## Pressure needed to reach a target lattice parameter b in HfTaNb2N4 (P2/m)

For HfTaNb2N4 (P2/m), the question is which pressure gives a lattice parameter b of 3.1026 Å, within 0.0010 Å. Calculations with LDA, run in VASP, are used to answer it. The data set covers the settings 0, 2.5, 5 and 10 GPa and no others.

The first run, at 0 GPa, gives 3.1093 Å.

Because pressure usually shortens the lattice parameters, a result that is too high tells us which side to search on. The next run uses 2.5 GPa and gives 3.1022 Å.

The value of 3.1022 Å at 2.5 GPa meets the target of 3.1026 Å, so the search is complete after two runs.